### Work function of films with (010) faces that contain tin: selection of a candidate

The aim is to find which of 13 films with (010) faces that contain tin has a work function of 4.033 eV, within 0.070 eV. The work function is calculated for one candidate at a time with PBE in VASP.

The table below lists the mean nearest-neighbour distance of each candidate, taken from earlier calculations.

<table>
<tr><th>candidate</th><th>crystal structure</th><th>film</th><th>mean nearest-neighbour distance (Å)</th></tr>
<tr><td>CoNiCuSn(010)</td><td>P2_1/m</td><td>8.6 Å</td><td>2.52</td></tr>
<tr><td>Cu2AgSn(010)</td><td>P2_1/m</td><td>6.7 Å</td><td>2.69</td></tr>
<tr><td>NiPtSn2(010)</td><td>Pnnm</td><td>3.5 Å</td><td>2.60</td></tr>
<tr><td>PdSn(010)</td><td>Pnma</td><td>4.0 Å</td><td>2.72</td></tr>
<tr><td>Si5SnC2(010)</td><td>Cm</td><td>5.4 Å</td><td>2.02</td></tr>
<tr><td>Al2GeSn3(010)</td><td>–</td><td>8 Å, Al at the surface</td><td>2.76</td></tr>
<tr><td>Ca2ZnSn(010)</td><td>Amm2</td><td>8.7 Å</td><td>2.93</td></tr>
<tr><td>Li2Au3Sn(010)</td><td>C2/m</td><td>8.4 Å</td><td>2.76</td></tr>
<tr><td>ZnAg2SnO4(010)</td><td>C2/m</td><td>4.8 Å</td><td>2.01</td></tr>
<tr><td>Y2GaSn2As(010)</td><td>Amm2</td><td>4.4 Å</td><td>2.88</td></tr>
<tr><td>HfSnO4(010)</td><td>Cmmm</td><td>3.4 Å</td><td>2.05</td></tr>
<tr><td>Ni2Pd2Si3Sn(010)</td><td>–</td><td>11 Å, Sn at the surface</td><td>2.39</td></tr>
<tr><td>GeSnSb2Te5(010)</td><td>Cm</td><td>9.3 Å</td><td>2.89</td></tr>
</table>

Among films with (010) faces that contain tin, a larger mean nearest-neighbour distance has mostly gone together with a smaller work function in earlier results, and the choice was made accordingly.

The first candidate is HfSnO4(010), with a work function of 5.911 eV. The value exceeds the target. Next is Y2GaSn2As(010), whose mean nearest-neighbour distance is larger, at 2.88 Å. The result is 3.307 eV. A straight line through the last two results puts the target at a mean nearest-neighbour distance of about 2.65 Å. Of the candidates left, Cu2AgSn(010) comes nearest, with 2.69 Å, and it gives 4.464 eV. The result is too high, so a crystal with a larger mean nearest-neighbour distance is chosen next: Al2GeSn3(010), with 2.76 Å. It gives 3.985 eV. With this result the search is complete: this crystal is the one required.